Tuning the band gap of SiGe (wurtzite) by thickness of a hydrogen-capped film with (11-20) faces

At which thickness of a hydrogen-capped film with (11-20) faces does the band gap of SiGe (wurtzite) reach 1.34 eV, within 0.05 eV? Calculations with PBE in GPAW 26.7.0 answer the question. Calculations are available only at 5.9, 7.9, 9.9 and 11.9 Å.

The first run, at 5.9 Å, gives 2.18 eV. At the first setting, which lies at the edge of the range, the value was too high. The search continues on the only side left, with 7.9 Å, and the result is 1.70 eV. The direction was right, but the step was too short. A run at 9.9 Å, further along, gives 1.37 eV. That is close enough to the target of 1.34 eV, and the search stops here.